How the biaxial strain in the (001) plane sets the maximum zone-centre phonon frequency without LO shift of WS3 (ReO3 type)

This section asks which biaxial strain in the (001) plane gives WS3 (ReO3 type) a maximum zone-centre phonon frequency without LO shift of 430 cm⁻¹, within 1 cm⁻¹. Each run is a GFN1-xTB calculation in tblite 0.8.0. We can run calculations at 0, +1.5, +3 and +4.5 %, and at no other settings.

We start at 0 %, which gives 425 cm⁻¹. With the first run already at an end of the range and its value too low, there was just one direction left to go. Moving that way to +1.5 % gave 430 cm⁻¹. This meets the tolerance, and the search ends here, having taken two runs in total.